**Crystals of space group R-3m that contain selenium: screening by band gap**

Among 9 crystals of space group R-3m that contain selenium, one is sought whose band gap equals 1.98 eV to within 0.08 eV. Candidates are calculated in turn with LDA, using Quantum ESPRESSO 7.5. Before these calculations, the structures were relaxed with a different method, PBEsol.

Known in advance for all candidates is the mean atomic mass, as listed here:

| candidate | mean atomic mass (u) |
|---|---|
| YTlSe2 | 112.8 |
| SnPbSe2 | 121.0 |
| ScTlSe2 | 101.8 |
| SrMgSe2 | 67.5 |
| RbLaSe2 | 95.6 |
| KLaSe2 | 84.0 |
| NaLaSe2 | 80.0 |
| LiYSe2 | 63.4 |
| Pb2SeS | 131.4 |

The selection is guided by a trend found earlier for crystals of space group R-3m that contain selenium: those with a higher mean atomic mass tend to have a smaller band gap.

The first calculation concerns SnPbSe2, and the result is 0.00 eV. Being too low, this result points to a crystal with a lower mean atomic mass. The choice falls on SrMgSe2 (67.5 u), which yields 2.12 eV. As the result exceeds the target, the next candidate should have a higher mean atomic mass. NaLaSe2, with 80.0 u, gives 2.01 eV. This value agrees with the target of 1.98 eV within the tolerance, so this crystal is the one sought.